Goal: an effective electron mass of 0.437 mₑ, to within 0.007 mₑ. The candidates are 10 crystals of space group Pm-3m. r2SCAN calculations in the unnamed plane-wave code are run for one at a time.

Below is the band gap of each candidate, taken from earlier calculations.

\begin{tabular}{lr}
\hline
candidate & band gap (eV) \\
\hline
CsK3F4 & 5.760 \\
Sr4TeS3 & 2.641 \\
Li8Se3O & 2.955 \\
Li8Te3O & 1.978 \\
Ca3ZnF8 & 5.882 \\
K4ICl3 & 5.212 \\
Na3LiH4 & 4.114 \\
Li8S3O & 3.551 \\
CsRb3H4 & 2.865 \\
CaZn3F8 & 4.621 \\
\hline
\end{tabular}

A rule from earlier results applies to crystals of space group Pm-3m. Those with a larger band gap mostly have a larger effective electron mass. So the band gap guides the choice. For Ca3ZnF8, the first candidate, the calculation gives 0.574 mₑ. That is too high. So a crystal with a smaller band gap comes next: Li8S3O, whose band gap is 3.551 eV. It gives 0.461 mₑ. The linear estimate is a band gap of about 3.056 eV. Nearest among the rest is Li8Se3O, with 2.955 eV. Its result is 0.433 mₑ. The result matches 0.437 mₑ within the tolerance. The search among the crystals stops here.